We search 13 crystals that contain yttrium for one with a longitudinal speed of sound of 3.5 km/s to within 0.2 km/s, computing each candidate in turn with r2SCAN in the unnamed plane-wave code. Below, each candidate is given with its mean nearest-neighbour distance from prior calculations.

```json
[
  {"candidate": "YGaO3", "structure": "P6_3cm", "mean nearest-neighbour distance (Å)": 1.9874},
  {"candidate": "YSn3", "structure": "Cu3Au type", "mean nearest-neighbour distance (Å)": 3.3205},
  {"candidate": "Y2Sc5AlN8", "structure": "P4/mmm", "mean nearest-neighbour distance (Å)": 2.1985},
  {"candidate": "YSc4N5", "structure": "I4/m", "mean nearest-neighbour distance (Å)": 2.2223},
  {"candidate": "YCd4PO4", "structure": "P4/mmm", "mean nearest-neighbour distance (Å)": 2.3207},
  {"candidate": "YAlO3", "structure": "cubic perovskite", "mean nearest-neighbour distance (Å)": 1.9932},
  {"candidate": "Y2AlN3", "structure": "Immm", "mean nearest-neighbour distance (Å)": 2.2314},
  {"candidate": "YGa3", "structure": "Cu3Au type", "mean nearest-neighbour distance (Å)": 3.0027},
  {"candidate": "Y2Au2SO3", "structure": "Pm", "mean nearest-neighbour distance (Å)": 2.1221},
  {"candidate": "YNbO4", "structure": "P2_1", "mean nearest-neighbour distance (Å)": 2.0132},
  {"candidate": "Y3ScCu4", "structure": "Im-3m", "mean nearest-neighbour distance (Å)": 2.9537},
  {"candidate": "YMgAg", "structure": "P-62m", "mean nearest-neighbour distance (Å)": 2.9235},
  {"candidate": "Y2BiSb", "structure": "P4/mmm", "mean nearest-neighbour distance (Å)": 3.1319}
]
```

The choice of the next candidate follows a trend seen in earlier results for crystals that contain yttrium: a larger mean nearest-neighbour distance mostly accompanies a lower longitudinal speed of sound.

We start with YAlO3, which gives 8.9 km/s. The value is too high. Next comes Y2BiSb, with a larger mean nearest-neighbour distance of 3.1319 Å, giving 4.0 km/s. Drawing a straight line through the last two results suggests a mean nearest-neighbour distance near 3.2481 Å. The nearest remaining candidate is YSn3 (3.3205 Å), giving 3.5 km/s. With the target of 3.5 km/s met, this crystal is the one sought, found after three runs.